For Ta2O5 (C2/m), the thickness of a film with (001) faces is sought at which the mean nearest-neighbour distance comes to 1.9093 Å (within 0.0030 Å). Calculations with PBEsol in SIESTA were used for this. Runs can only be performed at the following settings: 3.4, 6.9, 10.3 and 13.8 Å.

At 13.8 Å, a value of 1.8934 Å is obtained. 10.3 Å was taken next, giving 1.9003 Å. This follows because the first run, made at an extreme setting, was too low, so only settings on one side were left. The last step went the right way but not far enough, so 6.9 Å is tried next. It gives 1.9072 Å. The result is close enough to the target of 1.9093 Å, and three runs were needed in total.

The runs are summarized in the following table, in chronological order.

| thickness (Å) | mean nearest-neighbour distance (Å) |
|---|---|
| 13.8 | 1.8934 |
| 10.3 | 1.9003 |
| 6.9 | 1.9072 |